# Which biaxial strain in the (110) plane brings GeSe2 (I-42d) to the wanted volume per atom

To find the biaxial strain in the (110) plane at which the volume per atom of GeSe2 (I-42d) comes to 28.551 Å³ (within 0.020 Å³), I did a series of MACE-MPA-0 calculations with MACE. Keep in mind that the calculations can only be done at -1.5, -1, -0.5 and 0 %.

I started at 0 %, which gave 28.802 Å³. With the current value too high, and given that stretching a crystal usually gives it more volume, the sensible next step was −1 %. It produced 28.538 Å³. This lands close enough to the target of 28.551 Å³, and the search ended after two runs.